The biaxial strain in the (111) plane at which the in-plane stress of BAs (zinc blende) reaches 6.079 GPa, within 0.800 GPa, was determined by calculations with r2SCAN in VASP. The answer has to be looked for among -2.4, -1.2, +1.2 and +2.4 %, since runs are possible at these settings only.

The search was started at +1.2 %, where 4.327 GPa was obtained. It is known that more stretching needs more tensile stress. With the current value too low, the search was therefore moved to +2.4 %, where 8.178 GPa was found. No setting was found that meets the tolerance. The target of 6.079 GPa lies between the results for the neighbouring settings +1.2 % and +2.4 %, but neither is close enough. The closest is +1.2 %, with 4.327 GPa. A straight line between the two results reaches the target at about +1.7 %.